**The biaxial strain in the (110) plane at which Mg2GeO4 (spinel) attains a specified minimum direct gap**

At which biaxial strain in the (110) plane does the minimum direct gap of Mg2GeO4 (spinel) reach 5.87 eV, within 0.02 eV? This is determined here through GLLB-SC calculations in GPAW 26.7.0. The structures used here are those obtained from an earlier relaxation with PBEsol. Results can be obtained at -1, 0, +1 and +2 %. Intermediate or additional settings are not available.

The first run, at 0 %, gives 6.09 eV. Being too high, the result calls for a second run to establish the direction. At +2 %, the value is 5.66 eV. The straight line through the previous two results meets the target at about +1.0 %. Taking the nearest available setting, +1 %, the value obtained is 5.88 eV. The value is sufficiently close to the target of 5.87 eV, and the search is complete after three runs.

All runs are summarised in the following table in chronological order.

| strain (%) | minimum direct gap (eV) |
|---|---|
| 0 | 6.09 |
| 2 | 5.66 |
| 1 | 5.88 |